**Looking through crystals that contain copper for a given transverse speed of sound**

We're looking among 14 crystals that contain copper for one with a transverse speed of sound of 1.2 km/s, give or take 0.1 km/s. Each candidate is calculated with PET-OMat-S in UPET, one after the other.

For each candidate the mean atomic mass is already available, as listed below.

| candidate | mean atomic mass (u) |
|---|---|
| Co5NiCu2 (P4/mmm) | 60.1 |
| ZnInCdCuS4 (I-4) | 60.5 |
| AlCu2Ir (R3m) | 86.6 |
| Cu2AgPt (R-3m) | 107.5 |
| AlCu2Ag (P-6m2) | 65.5 |
| AlInCoCu (P4mm) | 66.1 |
| Sc2CuAg (Heusler) | 65.3 |
| CdCu2PbTeS3 (Cm) | 83.8 |
| CdCuAgSiTe4 (I-4) | 102.8 |
| NiCuRh4S8 (F-43m) | 56.5 |
| Co2Cu2N (P4/mmm) | 51.8 |
| CoCu5AgPt (Pmm2) | 85.0 |
| LiCuHgI4 (P222) | 111.2 |
| Cs2CuPbBr6 (Fm-3m) | 101.6 |

For crystals that contain copper, the mean atomic mass and the transverse speed of sound have mostly moved in opposite directions in earlier results: a higher mean atomic mass, a lower transverse speed of sound. That tells us where to look next. So we try CdCuAgSiTe4 first, and the transverse speed of sound is 1.7 km/s. The value is above the target, so we move to LiCuHgI4, with its higher mean atomic mass of 111.2 u. It gives 1.1 km/s. So this crystal is the match, and the search ends after two runs.